For a set of 12 crystals of space group P-4m2, the task is to find one with a lattice parameter a of 3.98 Å, within 0.04 Å. Candidates are calculated one by one with AM05 in Quantum ESPRESSO.

The following table gives the known mean atomic mass of each candidate.

| candidate | mean atomic mass (u) |
|---|---|
| NbAlO4 | 30.65 |
| YNbO4 | 40.97 |
| LaNbO4 | 49.30 |
| MgCdSe2 | 73.66 |
| Si3Ge | 39.22 |
| GeSiC2 | 31.18 |
| ScNbO4 | 33.64 |
| GaInP2 | 61.62 |
| Cd2SeS | 83.96 |
| Al4As3P | 45.46 |
| In4As3P | 89.38 |
| GaInSb2 | 107.02 |

Among crystals of space group P-4m2, a higher mean atomic mass has mostly come with a larger lattice parameter a in earlier results. The search used this to decide which candidate to try.

1. For the first candidate, Cd2SeS, the result is 4.22 Å.
2. Since the value is too high, the next candidate is MgCdSe2, with a lower mean atomic mass of 73.66 u. Its result is 4.28 Å.
3. MgCdSe2 moves the result away from the target instead of closer, so other factors besides the mean atomic mass matter. The search goes on. Since the value is too high, the next candidate is LaNbO4, with a lower mean atomic mass of 49.30 u. Its result is 3.61 Å.
4. From a straight line through the last two results, the target should lie at a mean atomic mass of about 62.75 u. GaInP2, at 61.62 u, is the nearest of those left and gives 3.99 Å.

This crystal is therefore the one the search was looking for.